The question is which of 10 crystals of space group P3m1 that contain sulfur has a minimum direct gap of 1.10 eV, within 0.05 eV. The minimum direct gap is calculated for one candidate at a time with r2SCAN+D3(BJ) in VASP. All calculations use structures relaxed beforehand with PBE+D3(BJ).

The mean atomic mass of each candidate is already known and is listed in the following table.

| candidate | mean atomic mass (u) |
|---|---|
| ZnPbSeS | 95.9 |
| Sn4Se5S3 | 80.5 |
| In4TeSe2S | 97.1 |
| Ga4SeS3 | 56.8 |
| Al4Se3S | 47.1 |
| GaInS2 | 62.2 |
| Ga3InSeS3 | 62.4 |
| Al2Ga5InS8 | 48.4 |
| In4TeSeS2 | 91.2 |
| Al4Te2SeS | 59.3 |

The selection relies on a trend found earlier for crystals of space group P3m1 that contain sulfur: a higher mean atomic mass mostly accompanies a smaller minimum direct gap.

The first calculation, for Al2Ga5InS8, yields a minimum direct gap of 1.84 eV. This is too high, so a crystal with a higher mean atomic mass is taken next: Ga3InSeS3, with a mean atomic mass of 62.4 u. It gives 1.56 eV. A straight line through the two latest results reaches the target at a mean atomic mass near 85.4 u. With 80.5 u, Sn4Se5S3 is the nearest remaining candidate and gives 1.10 eV. The crystal sought has thereby been found, after three runs in total.